## Locating the share of As replaced by P at which InAs (zinc blende) attains a given Poisson's ratio

We seek the share of As replaced by P at which the Poisson's ratio of InAs (zinc blende) equals 0.268 to within 0.003. The calculations use SevenNet-l3i5 as implemented in SevenNet. Runs are limited to 0, 25, 50, 75 and 100 %, and no intermediate settings are available.

At 0 %, the starting point, the result is 0.310.

A value that is too high at the outermost setting leaves only one direction for the search. The next run therefore used 25 %, and the value obtained was 0.291.

Drawing a straight line through the two most recent points gives about 55 % for the target. The closest setting we can use is 50 %, and it yields 0.278.

The last two results define a straight line that meets the target at about 69 %. At 75 %, the nearest setting available, the value is 0.269.

The result is within the tolerance of the target value, so no further runs are needed.